For CoSi (P2_13), we look for the share of Si replaced by Al that gives a density of 6.381 g/cm³ within 0.040 g/cm³. The density is calculated with PET-OMat-S, using UPET 0.3.1. Runs can be done at 0, 37.5, 50, 75 and 100 %, and at no other setting.

We start at 100 %. The result is 5.884 g/cm³. The result of the first run, made at the edge of the range of settings, was below the target. This leaves settings on one side only. Of these, 50 % is run next, with the result 6.295 g/cm³.

The linear estimate from the last two runs is about 40 %. At 37.5 %, the nearest available setting, the result is 6.391 g/cm³. No further runs are needed, because this value is within the tolerance. In total, the search took three runs.